The task is to find a crystal with an estimated Vickers hardness of 8.0 GPa, within 0.6 GPa, among 11 crystals of two elements. Each candidate is calculated separately with PW91 in VASP.

Previous calculations supply the bulk modulus for all candidates. They are listed below.

| candidate | bulk modulus (GPa) |
|---|---|
| SiSn5 (P-3m1) | 40.15 |
| GaAs (zinc blende) | 61.27 |
| BAs (zinc blende) | 131.73 |
| SiGe (wurtzite) | 74.03 |
| InN (wurtzite) | 122.37 |
| InAs (zinc blende) | 48.94 |
| SiGe5 (P-3m1) | 61.51 |
| AlAs (wurtzite) | 67.73 |
| AlN (wurtzite) | 195.30 |
| SiC (zinc blende) | 212.31 |
| GaAs (wurtzite) | 61.06 |

Among crystals of two elements, a higher bulk modulus has mostly gone with a higher estimated Vickers hardness in earlier results. The search uses this to choose among the candidates.

1. We begin with BAs, which gives 18.8 GPa.
2. Too high a result points to a crystal with a lower bulk modulus. The choice is GaAs (wurtzite), with 61.06 GPa. It yields 6.0 GPa.
3. Through the two latest results we draw a straight line, which meets the target near a bulk modulus of 72.10 GPa. We take SiGe, with 74.03 GPa, and obtain 8.1 GPa.

With this result the target is met within the tolerance. This crystal is the answer, and the search took three runs.